**Finding the biaxial strain in the (0001) plane that gives Cd5Se2S3 (R3m) a chosen volume per atom**

At which biaxial strain in the (0001) plane does the volume per atom of Cd5Se2S3 (R3m) equal 27.3 Å³, within 0.1 Å³? Calculations with r2SCAN in the unnamed code settle it. Only -1, 0, +1 and +2 % can be used. Other settings are not available for runs.

At 0 %, the first calculation gives 26.7 Å³.

The value so far is too low. It is known that stretching a crystal usually gives it more volume. The next setting is therefore +2 %. It gives 27.3 Å³.

That is close enough to 27.3 Å³. No further runs are needed.